# The bulk modulus of crystals that contain magnesium and a search for a target value

This part looks for a crystal among 8 crystals that contain magnesium whose bulk modulus is 44.1 GPa, with a tolerance of 1.0 GPa. Candidates are calculated one after the other with PBEsol, using VASP 6.6.1.

The following table shows the volume per atom of the candidates, which is known from earlier calculations.

```
candidate           volume per atom (Å³)
Mg4TeSe3 (P3m1)                     27.8
MgCdGe2O6 (R3)                      10.6
MgPbP2 (I-42d)                      26.2
Mg2HgTe2Se (I-4m2)                  31.2
Mg2AlCuS4 (I-42m)                   20.2
MgZn2BeTe4 (P3m1)                   27.7
Mg4Se3S (P-43m)                     25.2
Mg3CdSeS3 (Pmm2)                    23.9
```

Among crystals that contain magnesium, the bulk modulus has mostly been found to decrease as the volume per atom becomes larger in earlier results, so this helped decide which candidate to try next.

The first calculation is for Mg4Se3S and gives 50.5 GPa. Since the result is above the target, a crystal with a larger volume per atom is chosen next. This is MgPbP2, whose volume per atom is 26.2 Å³, and it gives 53.2 GPa. With MgPbP2, the value moved away from the target instead of closer, which shows that the volume per atom does not decide everything. The search therefore continues. Since the result is above the target, a crystal with a larger volume per atom is chosen next. This is MgZn2BeTe4, whose volume per atom is 27.7 Å³, and it gives 47.6 GPa. A linear estimate points to a volume per atom of about 28.6 Å³. Among the remaining crystals, Mg4TeSe3 is closest (27.8 Å³). For it, 44.2 GPa is found. Since this lies within the tolerance, this crystal is the one being searched for.